Among 10 crystals that contain tungsten, we looked for one with a density of states near the Fermi level of 0.453 states/eV per atom, allowing 0.009 states/eV per atom, and evaluated the candidates one by one with optB88-vdW in CP2K 2026.2. All structures were relaxed with PBEsol before these calculations. For each candidate the mean atomic mass was known beforehand, as the table shows.

```
candidate,mean atomic mass (u)
ReW3 (Pm-3n),184.4
WSiC2 (R3m),59.0
WSi2 (I4/mmm),80.0
WMo (Ama2),139.9
Pt2W (Immm),191.3
W2Mo (CdI2 type),154.5
WMoC (R3m),97.3
ZrW3Si2Ge2 (Pmm2),105.5
HfW2 (cubic Laves),182.1
TiWSi4 (F222),57.3
```

Among crystals that contain tungsten, a higher mean atomic mass has mostly gone with a higher density of states near the Fermi level in earlier results, and this guides which candidate to try. The search began with WSi2, with a result of 0.087 states/eV per atom. Since the result is too low, we chose ReW3, whose mean atomic mass is higher at 184.4 u, and obtained 0.860 states/eV per atom. A straight line through the last two results puts the target at a mean atomic mass of about 129.4 u. Of the remaining candidates, WMo (139.9 u) comes nearest, and it gives 0.505 states/eV per atom. The result exceeds the target, so the next choice was ZrW3Si2Ge2, with its lower mean atomic mass of 105.5 u. It gives 0.453 states/eV per atom. This is within the tolerance, so the crystal sought has been found after four runs.